The density of states near the Fermi level of YRu3B2 (P6/mmm) as a function of share of B replaced by P

The question for YRu3B2 (P6/mmm) is at which share of B replaced by P its density of states near the Fermi level reaches 0.654 states/eV per atom, within 0.005 states/eV per atom. We answer it with PBEsol calculations in VASP 6.6.1. The calculations can only be run at the following settings: 0, 8.33, 16.67 and 25 %.

A first calculation at 8.33 % yields 0.607 states/eV per atom. This value lies below the target. One run alone does not tell us in which direction to go, so we try 0 % next and obtain 0.651 states/eV per atom. The result therefore meets the target of 0.654 states/eV per atom within the tolerance, and we end the search.